Searching crystals that contain aluminium for a wanted density

We search 11 crystals that contain aluminium for a density of 3.243 g/cm³, within 0.090 g/cm³. Each candidate needs its own calculation. These use PBE in VASP 6.6.1.

The following table gives the known mean atomic mass of every candidate.

| candidate | structure | mean atomic mass (u) |
|---|---|---|
| Al5Cl | P4/mmm | 28.39 |
| LiAl3O | Pm-3m | 20.78 |
| Sr3AlN3 | P6_3/m | 47.41 |
| Al2Cu | Fmmm | 39.17 |
| Ti3Al | P-62m | 42.65 |
| ScAl3 | Cmmm | 31.48 |
| Al2Cu | P4/m | 39.17 |
| AlIn2B2As | P-6m2 | 58.86 |
| Al3C2 | P-6m2 | 20.99 |
| Al4Ag | Im-3m | 43.16 |
| AlNi3 | Cu3Au type | 50.77 |

Among crystals that contain aluminium, a higher mean atomic mass mostly goes with a higher density. This is known from earlier results. It guides the choice of candidates. The first candidate is Sr3AlN3. Its density comes out as 4.018 g/cm³. This is too high. So we pick a crystal with a lower mean atomic mass: Ti3Al, with 42.65 u. It gives 3.244 g/cm³. This is the crystal we were looking for. The search stops here.